Screening crystals that contain magnesium for a wanted band gap

Using TPSS in VASP 6.6.1, we calculate the band gap of 15 crystals that contain magnesium one by one until one comes within 0.20 eV of 1.87 eV. Before these calculations, all structures were relaxed with PBE.

For each candidate the mean atomic mass is already available:

```json
[
  {"candidate": "Mg2SeS", "structure": "P-4m2", "mean atomic mass (u)": 40},
  {"candidate": "MgSn3S4", "structure": "R-3m", "mean atomic mass (u)": 64},
  {"candidate": "MgSiN2", "structure": "I-42d", "mean atomic mass (u)": 20},
  {"candidate": "CaMg3O4", "structure": "Pm-3m", "mean atomic mass (u)": 22},
  {"candidate": "MgSiN2", "structure": "Pna2_1", "mean atomic mass (u)": 20},
  {"candidate": "MgZnAl4O8", "structure": "F-43m", "mean atomic mass (u)": 23},
  {"candidate": "MgHgW2O8", "structure": "P2", "mean atomic mass (u)": 60},
  {"candidate": "MgScGaO4", "structure": "R3m", "mean atomic mass (u)": 29},
  {"candidate": "Mg3Zn5Se7S", "structure": "Pm", "mean atomic mass (u)": 62},
  {"candidate": "Mg2CdPb", "structure": "Pmm2", "mean atomic mass (u)": 92},
  {"candidate": "CaMgO2", "structure": "P4/mmm", "mean atomic mass (u)": 24},
  {"candidate": "MgMnS2", "structure": "P-4m2", "mean atomic mass (u)": 36},
  {"candidate": "Mg2TiGeO6", "structure": "R3", "mean atomic mass (u)": 27},
  {"candidate": "MgSnO2", "structure": "Imma", "mean atomic mass (u)": 44},
  {"candidate": "Na2MgPb", "structure": "P6_3/mmc", "mean atomic mass (u)": 69}
]
```

The choice is guided by a trend seen in earlier results for crystals that contain magnesium: the ones with a higher mean atomic mass mostly have a smaller band gap.

1. The first candidate is Mg2CdPb, and its band gap comes out as 0.00 eV.
2. Since that falls short, we go for a lower mean atomic mass. Mg3Zn5Se7S, with a mean atomic mass of 62 u, gives 1.81 eV.

So this crystal matches within the tolerance, and the search stops here.